Control of the mean nearest-neighbour distance of TiO2 (P4_2/mnm) by the shear strain between [110] and [001]

Calculations with PBEsol in VASP locate the shear strain between [110] and [001] at which the mean nearest-neighbour distance of TiO2 (P4_2/mnm) comes to 1.9327 Å, accepting a deviation of 0.0006 Å. We compute this quantity only at 0, +1.8, +3.6 and +5.4 %.

The first run, at 0 %, gives 1.9444 Å. Because the first run sits at an extreme setting and its value exceeds the target, every remaining candidate lies on one side. The next run uses +3.6 % and yields 1.9364 Å. A straight line through the last two runs reaches the target at about +5.3 %. The nearest available setting, +5.4 %, gives 1.9326 Å. This result lies within the tolerance, and the search ends.